The question to be answered is which of 13 crystals of three elements has a shear modulus of 25.2 GPa, within 2.0 GPa. The shear modulus is calculated for one candidate at a time with PET-OMat-S in UPET.

The following values of the mean nearest-neighbour distance are available from earlier calculations.

| candidate | structure | mean nearest-neighbour distance (Å) |
|---|---|---|
| In2Co3Te2 | R-3m | 2.56 |
| CrFeTe2 | Imm2 | 2.68 |
| TaAl2Ru3 | P4/mmm | 2.64 |
| InAu10Bi | C2 | 2.90 |
| Ba4SeS3 | Pm-3m | 3.26 |
| BaTaO3 | cubic perovskite | 2.23 |
| GaMo4Te8 | F-43m | 2.65 |
| Ti2SiC | R-3m | 2.27 |
| MgZn3O4 | P-43m | 1.99 |
| DyFePd4 | P-6m2 | 2.71 |
| CrCd2O4 | I4/mmm | 2.01 |
| TaMnAl10 | P312 | 2.72 |
| Sr2ZnP2 | Ibam | 2.74 |

Earlier results for crystals of three elements show that those with a larger mean nearest-neighbour distance mostly have a lower shear modulus. This is used to guide the choice of the next candidate. The first candidate is GaMo4Te8, and its shear modulus is found to be 40.5 GPa. Since the result exceeds the target, the next candidate should have a larger mean nearest-neighbour distance. InAu10Bi is chosen (2.90 Å), and 15.0 GPa is obtained. If the last two results are joined by a straight line, the target corresponds to a mean nearest-neighbour distance of roughly 2.80 Å. Among those not yet calculated, Sr2ZnP2 (2.74 Å) is nearest, and the result is 25.5 GPa. Since the target of 25.2 GPa is met within the tolerance, this crystal is taken as the answer.